Search among crystals of space group P4/mmm for a given formation energy

Which of 12 crystals of space group P4/mmm has a formation energy of -1.29 eV/atom, within 0.10 eV/atom? The formation energy is calculated with PBE in Quantum ESPRESSO 7.5, one candidate at a time.

Known mean nearest-neighbour distance of the candidates, from earlier calculations, is listed below.

| candidate | mean nearest-neighbour distance (Å) |
|---|---|
| Ba2HfPbO6 | 2.287 |
| SnPbSeO2 | 2.388 |
| CsNa3 | 3.851 |
| Ba2NbSnO6 | 2.234 |
| TlAgI2 | 3.457 |
| SrMgBr4 | 3.055 |
| Rb2Zr2O5 | 2.253 |
| NaRu2BiO6 | 2.100 |
| AgBiSe2 | 2.880 |
| MnFeNi6 | 2.500 |
| NbIr | 2.812 |
| CsPbBr2Cl | 3.174 |

The choice is guided by earlier results for crystals of space group P4/mmm: where the mean nearest-neighbour distance is larger, the formation energy is mostly higher as well.

Calculated first, CsNa3 has a formation energy of 0.04 eV/atom.

The result exceeds the target, so the search moves to a smaller mean nearest-neighbour distance: CsPbBr2Cl (3.174 Å) yields -1.46 eV/atom.

That is too low, so a crystal with a larger mean nearest-neighbour distance is next: TlAgI2, at 3.457 Å. It gives -0.34 eV/atom.

Outcome: no match. The results and the search rule set a window for mean nearest-neighbour distance from 3.174 Å to 3.457 Å. No untried candidate lies in the window. The closest result was -1.46 eV/atom, for CsPbBr2Cl.